At which pressure does the melting point of ScCu2 (I4/mmm) come to 1251 K, within 20 K? Calculations with PBEsol in VASP 6.6.1 answer this. Melting was simulated with a machine-learned potential, and the result corrected to PBEsol. Runs are possible at 0, 5, 10 and 15 GPa only.

The first run, at 0 GPa, gives 1102 K. The first result, from a setting at the end of the range, lies below the target. The remaining settings all lie on one side, and the search picks 5 GPa from them. This run returns 1254 K. This lies within the tolerance, so the search stops here.